Tuning the band gap of ZnAlPS (R3m) by thickness of a film with (11-20) faces

The band gap of ZnAlPS (R3m) should come to 2.168 eV, within 0.010 eV. I search over the thickness of a film with (11-20) faces, with r2SCAN+D3(BJ)-ATM in the unnamed code. The available settings are 5.7, 9.6, 13.4 and 17.2 Å, and nothing in between.

The first run, at 9.6 Å, gives 2.138 eV.

Too low. One run does not show which way to go, so I try 13.4 Å. It gives 2.165 eV. This is close enough to 2.168 eV. The search ends after two runs.